Finding the biaxial strain in the (0001) plane that gives TaNbC2 (P-6) a chosen volume per atom

This section determines the biaxial strain in the (0001) plane that brings the volume per atom of TaNbC2 (P-6) to 11.689 Å³ within 0.020 Å³. The calculations use PBEsol in GPAW. We can run the calculation only at -2.4, -1.6, -0.8 and 0 %.

We start the search at 0 %, which gives 11.882 Å³.

So far the value is too high. Given that stretching a crystal usually gives it more volume, the search turns to −1.6 %, where the calculation yields 11.639 Å³.

The runs at −1.6 % and 0 % lie on either side of the target, so −0.8 %, between them, comes next. It returns 11.760 Å³.

The settings −1.6 % and −0.8 % are neighbours, and the target 11.689 Å³ lies between their results, yet neither result falls within the tolerance. The closer of the two is −1.6 %, with 11.639 Å³. A straight line between the two results reaches the target at about −1.27 %.